**Locating the thickness of a film with (001) faces at which TiSi2 (Fddd) reached the desired work function**

We sought the thickness of a film with (001) faces at which TiSi2 (Fddd) had a work function of 3.767 eV, within 0.002 eV, and answered the question with PBE+rVV10L in VASP. The atomic positions and cells had been relaxed with PBE before the present calculations were made. No settings other than 4.3, 6.4, 8.6 and 10.7 Å could be used for the runs.

The search began at 10.7 Å, where the value came out at 3.764 eV.

The opening run sat at the limit of the available settings and fell short of the target. With every remaining setting lying on one side, 6.4 Å followed and gave 3.866 eV.

With the target between the values at 6.4 Å and 10.7 Å, the search continued at 8.6 Å, in between, where it gave 3.768 eV.

The result was therefore close enough to the target of 3.767 eV, and no further runs were made.

The complete record of runs, in the order in which they were made, is given in the following table.

```
thickness (Å),work function (eV)
10.7,3.764
6.4,3.866
8.6,3.768
```